Share of Hg replaced by Mg required for a target band gap in ZnHgS2 (R3m)

For ZnHgS2 (R3m), the share of Hg replaced by Mg giving a band gap of 0.53 eV, within 0.09 eV, is located through optB88-vdW calculations in CP2K 2026.2. Crystal structures were relaxed beforehand with r2SCAN. Calculations can be set up at 0, 25, 50 and 75 % and at no other settings.

The search begins at 25 %, with a result of 0.76 eV.

The value is above target. To find the direction, the next run is at 75 %: 1.74 eV.

The last step went the wrong way. The next run, on the other side at 0 %, gives 0.33 eV.

Look at 0 % and 25 %. No other setting lies between them. The target of 0.53 eV falls between their results. But both results miss the tolerance. So the search ends with 0 % as the closest, at 0.33 eV. Drawing a straight line between the two results gives about 12 %.